Finding the share of Sn replaced by Si at which SnO2 (rutile) reaches a chosen band gap

We wish to determine the share of Sn replaced by Si that brings the band gap of SnO2 (rutile) to 1.38 eV, to within 0.20 eV. The calculations are made in GPAW 26.7.0 with PBEsol. The available settings are limited to 0, 25, 50, 75 and 100 %, and the answer must be sought among these.

Our starting point is 75 %, which gives 3.51 eV.

Because the value is too high and one run gives no sense of direction, we make a second run, at 25 %. This gives 1.50 eV. The value of 1.50 eV at 25 % lies within the tolerance of the target, 1.38 eV, so no further runs are required. The search took two runs.